We look for the biaxial strain in the (010) plane at which Pt2SiGe (Pmn2_1) has an in-plane stress of 1.964 GPa, within 0.200 GPa. The runs use PBE in GPAW. The available settings are -1, -0.5, +0.5 and +1 %. No other settings can be run.

The first run, at −1 %, gives −2.127 GPa. So far the result is too low. We know that more stretching needs more tensile stress. This points to +0.5 %, which gives 0.945 GPa. From the last two runs, a straight line hits the target at roughly +1.00 %. At +1 %, the closest setting, the result is 1.913 GPa. That matches 1.964 GPa within the tolerance, and the search is done.